Which biaxial strain in the (0001) plane gives Al3As2P (P3m1) a band gap of 1.43 eV, to within 0.01 eV? Calculations with PW91 in Elk 10.4.9 are used to find out. All structures had been relaxed with PBEsol before these calculations were made. Consider only -0.5, 0, +0.5 and +1 %, since runs at any other setting are not possible here.

The first run, at 0 %, gives 1.40 eV.

This is too low. One run does not show which direction raises the value, so a second run is made at +0.5 %. It gives 1.43 eV. This lies within the tolerance, and the search ends.